## Screening crystals that contain indium for a chosen band gap

I looked among 13 crystals that contain indium for a band gap of 0.927 eV, within 0.050 eV. The band gap was calculated for one candidate after another, with PBEsol in Quantum ESPRESSO.

Below, each candidate is listed with its known mean atomic mass.

\begin{tabular}{lrr}
\hline
candidate & structure & mean atomic mass (u) \\
\hline
In3AsPN & P3m1 & 77 \\
GaInBN3 & P3m1 & 40 \\
LiInS & P4/mmm & 51 \\
YAl2InN4 & P4/mmm & 39 \\
Al2Ga2InAs5 & I-4m2 & 68 \\
GaIn3Sb2As2 & P3m1 & 101 \\
YScInN3 & I4mm & 48 \\
Al2GaInSe6 & P1 & 71 \\
InB2N3 & P3m1 & 30 \\
AlIn2Sb3 & Imm2 & 104 \\
In3Pd & Cu3Au type & 113 \\
ScGa3In2N6 & P31m & 47 \\
Al4In2As5P & P3m1 & 62 \\
\hline
\end{tabular}

I relied on a trend seen in earlier results for crystals that contain indium: where the mean atomic mass is higher, the band gap mostly falls. The first candidate is Al2Ga2InAs5, and its band gap comes out as 0.584 eV. Too low, so I looked for a lower mean atomic mass and took LiInS (51 u). The result is 0.000 eV. Against the rule of thumb, LiInS took the result further from the target. The mean atomic mass alone does not decide the outcome, and the search goes on. Since the result is too low, the next candidate has a lower mean atomic mass. I chose YAl2InN4 (39 u), which gives 0.918 eV. This crystal is the one I was looking for.